For 11 films with (001) faces that contain copper I look for a surface energy of 1.364 J/m², allowing 0.010 J/m². The surface energy is calculated in LAMMPS with MEAM, one candidate after another. From earlier calculations, the candidates have the mean nearest-neighbour distances shown here.

| candidate | crystal structure | film | mean nearest-neighbour distance (Å) |
|---|---|---|---|
| NiCu(001) | C2/m | 3.8 Å | 2.45 |
| NiCu6(001) | C2/m | 15.0 Å | 2.51 |
| Cu4Pt(001) | Immm | 19.7 Å | 2.54 |
| Co3Cu2(001) | Immm | 12.6 Å | 2.46 |
| Ni2Cu3(001) | C2/m | 12.1 Å | 2.47 |
| Cu(001) | fcc | 5.4 Å | 2.52 |
| CoCu5(001) | P2/m | 6.2 Å | 2.52 |
| NiCu4(001) | C2/m | 16.3 Å | 2.51 |
| Co2Cu(001) | C2/m | 11.3 Å | 2.47 |
| NiCu2(001) | I4/mmm | 21.1 Å | 2.52 |
| CoCu3(001) | Cmcm | 5.3 Å | 2.50 |

For films with (001) faces that contain copper, earlier results show that a lower surface energy mostly comes with a larger mean nearest-neighbour distance. This guides my choice among the candidates.

NiCu2(001) comes first and gives 1.394 J/m². That is too high, so I turn to a crystal with a larger mean nearest-neighbour distance: Cu4Pt(001), whose mean nearest-neighbour distance is 2.54 Å. It gives 1.370 J/m². This crystal meets the target of 1.364 J/m², so the search ends here.